For Li2S (antifluorite), the pressure that brings the elastic constant C12 to 52.2 GPa within 3.0 GPa was sought through calculations with PBEsol in Quantum ESPRESSO. Only the values 0, 5, 10, 15 and 20 GPa can be sampled in the calculations.

The calculation at 20 GPa, the first of the series, gave 85.7 GPa.
Since the first run, at the outermost setting, gave too high a value, only one direction was left open. Accordingly, 10 GPa was examined next, and 53.9 GPa was obtained.
As this falls within the tolerance, no further settings were examined.